# Target minimum optical phonon frequency of HgBr2 (Cmc2_1): search over pressure

Calculations with SevenNet-l3i5+D3(BJ) in SevenNet were used to determine the pressure at which the minimum optical phonon frequency of HgBr2 (Cmc2_1) reaches 19 cm⁻¹, within 1 cm⁻¹. No settings other than 0, 1.5, 3 and 4.5 GPa were considered in the calculations.

At 0 GPa, the first run yields 13 cm⁻¹.

The extreme setting used first gave too low a value. Consequently, only the settings on one side were left to be tried, and the run with 1.5 GPa followed, yielding 19 cm⁻¹.

The deviation from the target is within the tolerance. The search was therefore closed.